Finding the biaxial strain in the (0001) plane at which MgZnO2 (P3m1) has the required density

For MgZnO2 (P3m1), the biaxial strain in the (0001) plane that gives a density of 4.36 g/cm³, within 0.01 g/cm³, is sought here with PBEsol in VASP 6.6.1. The accessible settings are limited to -2.25, -1.5, -0.75 and 0 %, and no intermediate values can be run.

The search starts at 0 %, which gives 4.26 g/cm³. Physically, stretching a crystal usually lowers its density. The value so far being too low, the next run uses -0.75 % and produces 4.29 g/cm³. A straight line through the last two runs reaches the target at about -2.50 %. The nearest available setting is -2.25 %, which gives 4.35 g/cm³. That result lies within the tolerance, so the search stops here after three runs.

Below, each run described above appears in the sequence in which it was performed.

```
strain (%)	density (g/cm³)
0	4.26
-0.75	4.29
-2.25	4.35
```